**Matching a wanted formation energy within crystals that contain scandium**

Target: a formation energy of -0.464 eV/atom, with a tolerance of 0.100 eV/atom, from a pool of 9 crystals that contain scandium. We calculate candidates one by one with MACE-MPA-0 in MACE.

Earlier calculations provide the mean nearest-neighbour distance for every candidate, listed in the following table.

```json
[
  {"candidate": "ScAl2InN4", "structure": "Pm", "mean nearest-neighbour distance (Å)": 1.9588},
  {"candidate": "Sc2AlP3", "structure": "P-6m2", "mean nearest-neighbour distance (Å)": 2.6114},
  {"candidate": "ScCuS2", "structure": "I-42d", "mean nearest-neighbour distance (Å)": 2.3819},
  {"candidate": "Sc5InN6", "structure": "P-3m1", "mean nearest-neighbour distance (Å)": 2.2622},
  {"candidate": "ScTaO4", "structure": "P-1", "mean nearest-neighbour distance (Å)": 1.9813},
  {"candidate": "Sc2AsO", "structure": "R-3m", "mean nearest-neighbour distance (Å)": 2.4510},
  {"candidate": "Sc2Ti2O7", "structure": "C2/m", "mean nearest-neighbour distance (Å)": 1.8910},
  {"candidate": "Sc2AlIn2N5", "structure": "C2/m", "mean nearest-neighbour distance (Å)": 2.1869},
  {"candidate": "Sc4AlCu3", "structure": "Im-3m", "mean nearest-neighbour distance (Å)": 2.8419}
]
```

Earlier results for crystals that contain scandium show that those with a larger mean nearest-neighbour distance mostly have a higher formation energy. We use this to choose the next candidate. Starting with Sc5InN6, we get -1.576 eV/atom. Too low, which points to a larger mean nearest-neighbour distance. Sc2AlP3, at 2.6114 Å, gives -0.978 eV/atom. The result falls short, so we pick Sc4AlCu3, whose mean nearest-neighbour distance is larger at 2.8419 Å. We get -0.308 eV/atom. So here is where the search ends. Going by the results so far and the rule we searched with, the crystal we want should have a mean nearest-neighbour distance between 2.6114 Å and 2.8419 Å. None of the untried candidates falls in that window. The closest we got was Sc4AlCu3, at -0.308 eV/atom.